### Picking one of the crystals of space group Fm-3m that contain oxygen by its density

Here we search 12 crystals of space group Fm-3m that contain oxygen for a density of 4.912 g/cm³. The tolerance is 0.200 g/cm³. We calculate one candidate after the other with PBEsol in VASP. Each candidate comes with a known mean atomic mass, listed here:

| candidate | mean atomic mass (u) |
|---|---|
| Sr6SnPbO2 | 88.36 |
| Ca2AlSbO6 | 32.49 |
| Ca2MgOsO6 | 39.07 |
| Ba2MnTeO6 | 55.32 |
| KZr2AlO6 | 34.45 |
| La2ScRuO6 | 51.98 |
| Ba2CeRuO6 | 61.18 |
| BaSrW2O6 | 68.86 |
| LiRePb2O6 | 70.35 |
| Sr2VGaO6 | 39.19 |
| V2GePbO6 | 47.77 |
| Ba2BiPO6 | 61.06 |

Among crystals of space group Fm-3m that contain oxygen, a higher mean atomic mass mostly goes with a higher density, according to earlier results. That helps us pick the next candidate.

First candidate: LiRePb2O6. Its density is 9.514 g/cm³.

The result is too high. We move to a lower mean atomic mass and take Ca2AlSbO6 (32.49 u). It gives 4.805 g/cm³.

So the search ends here, after two runs. This is the crystal we wanted.